The target is an effective electron mass of 0.44 mₑ, within 0.03 mₑ. There are 14 crystals that contain oxygen to choose from. Candidates are calculated one by one, using PBEsol in VASP. The table below shows the minimum direct gap for each candidate. These values come from earlier calculations.

```
candidate,minimum direct gap (eV)
NbPb2BiO6 (I4/m),1.62
Ba2In2HgO6 (R-3m),0.30
BaGa2O4 (Cc),3.01
KHf2BiO6 (Amm2),3.91
ZnIn2SnO6 (R3),1.21
TaAl2BiO8 (P2),1.58
AgAsO2 (C2/m),2.14
TiSi2O6 (C2/c),3.50
SiGe2CN4O2 (P1),3.88
ZrSiGe2O6 (P4/mmm),1.22
Si2P2O (Cmc2_1),1.48
Ca3SeO2 (I4/mmm),2.19
Sc2SnPbO6 (R3),2.28
BaSrHf2O6 (R3m),3.62
```

Earlier results cover crystals that contain oxygen. In them, the effective electron mass is mostly larger where the minimum direct gap is larger. This helps decide which candidate to try.

First comes ZnIn2SnO6. Its result is 0.17 mₑ.

Too low. The next candidate needs a larger minimum direct gap. That is Si2P2O, at 1.48 eV. Its result is 0.42 mₑ.

The value lies within the tolerance. The crystal we wanted has been found.